Calculations with PBE, performed in SIESTA 5.4.2, are used to determine the biaxial strain in the (0001) plane at which WMoN2 (P6_3/mmc) attains an in-plane stress of -5.8 GPa, within 1.0 GPa. The setting can take only the values -1.6, -0.8, +0.8 and +1.6 %, and no others are available for calculation.

The initial run is made at -1.6 % and gives -12.5 GPa. At this stage the result was too low. It is known that more stretching needs more tensile stress. Accordingly, the search moved to -0.8 %, where the calculated value was -5.9 GPa. As this is within the tolerance of the target value, no further runs were made. The search required two runs.